Which of the crystals that contain tin reaches the wanted formation energy

The aim is to find, among 11 crystals that contain tin, one with a formation energy of −1.9392 eV/atom, within 0.0800 eV/atom. Candidates are calculated one after another with MACE-MPA-0 in MACE.

Earlier calculations give the volume per atom for each candidate, as listed below.

| candidate | structure | volume per atom (Å³) |
|---|---|---|
| MgSnTe2 | P4/mmm | 30.0 |
| Ge2SnSe3 | Cm | 25.2 |
| Ge3Sn4Pb3 | Imm2 | 33.6 |
| TaSn2BiO6 | Fm-3m | 15.7 |
| Lu4GeSnTe2 | I-4 | 37.7 |
| SiSn | P3m1 | 27.3 |
| Si5Sn3 | Pm | 25.5 |
| MgZnGeSnO6 | R3 | 11.0 |
| Ca3Ti2SnO9 | Cm | 13.5 |
| GeSnO4 | Pmmm | 11.2 |
| Ni3Ag3Sn2 | R3m | 16.1 |

The search relies on a trend seen in earlier results for crystals that contain tin. Those with a larger volume per atom mostly have a higher formation energy.

The search starts with TaSn2BiO6, which gives −1.7103 eV/atom. Since the value is too high, GeSnO4 is chosen next for its smaller volume per atom, 11.2 Å³. It gives −1.7284 eV/atom. That is too high, so the next candidate has a smaller volume per atom: MgZnGeSnO6, with 11.0 Å³. It gives −1.9659 eV/atom. This crystal meets the target, which ends the search after three runs.